Which of the crystals of three elements reaches the wanted mean nearest-neighbour distance

This search goes through 10 crystals of three elements until one reaches a mean nearest-neighbour distance of 1.83 Å within 0.03 Å. Calculations use PET-OMAD-S+D3(BJ) in UPET 0.3.1, one candidate at a time. The table below lists the known mean atomic mass for every candidate.

| candidate | structure | mean atomic mass (u) |
|---|---|---|
| HfGe3O8 | Cmmm | 44 |
| CdTiO3 | R-3 | 42 |
| Mg2TeS | P-4m2 | 52 |
| WMoSe4 | C2/m | 99 |
| Sc5In3N8 | P3m1 | 43 |
| Ga4PN3 | Imm2 | 44 |
| NaHS | Pbcm | 19 |
| ZnGa2S4 | I-42m | 48 |
| NaHS | R3m | 19 |
| AlGaO3 | C2/m | 29 |

In earlier results for crystals of three elements, the mean nearest-neighbour distance is mostly larger where the mean atomic mass is higher. The search relies on this within these crystals. We start with CdTiO3. Its mean nearest-neighbour distance comes out as 1.94 Å. That is too high, so a crystal with a lower mean atomic mass comes next: AlGaO3, with a mean atomic mass of 29 u. It gives 1.84 Å. This crystal matches the target of 1.83 Å, and the search ends after two runs.